Which of 12 crystals that contain magnesium has a volume per atom of 10.43 Å³, within 0.80 Å³? We calculate the volume per atom one candidate at a time with r2SCAN in VASP.

Below, each candidate comes with its known mean atomic mass.

```
candidate            mean atomic mass (u)
MgGeSbAs (P-4)                         73
MgZn3O4 (P-4m2)                        36
MgCuO2 (P-6m2)                         30
SrMg2N2 (P-3m1)                        33
MgCd (Fd-3m)                           68
Mg3Zn3Cd2Te8 (Cmm2)                    95
Mg2CdHg3Te6 (C2)                      127
Mg2PtSn (P6_3/mmc)                     91
Mg2ZnCd3O6 (P2/m)                      46
MgScAg2 (Heusler)                      71
Mg3Hg2O5 (Immm)                        55
Mg3AsN (Pm-3m)                         32
```

Earlier results for crystals that contain magnesium show that those with a higher mean atomic mass mostly have a larger volume per atom. We use this to guide the choice.

For SrMg2N2, the first candidate, we get 14.33 Å³. Since the value is too high, we try MgCuO2, which has a lower mean atomic mass (30 u). It gives 10.80 Å³. This crystal matches the target of 10.43 Å³, and the search ends.